# Controlling the volume per atom of Fe2Ni8PdPt (Pm) by strain along [001] under uniaxial stress

At what strain along [001] under uniaxial stress does the volume per atom of Fe2Ni8PdPt (Pm) reach 11.514 Å³ within 0.008 Å³? Runs with EAM in LAMMPS 22 Jul 2025 settle this. Calculations are available only at -4.5, -3, -1.5 and 0 %, so the answer must be chosen from these settings.

Starting at 0 % gives 11.531 Å³.

Because stretching a crystal usually gives it more volume, a value that is too high calls for a move to -1.5 %. That setting gives 11.490 Å³.

The target of 11.514 Å³ falls between the results for the neighbouring settings -1.5 % and 0 %, yet both miss it by more than the tolerance. The nearest result is 11.531 Å³ for 0 %. Linear interpolation places the target at about -0.6 %.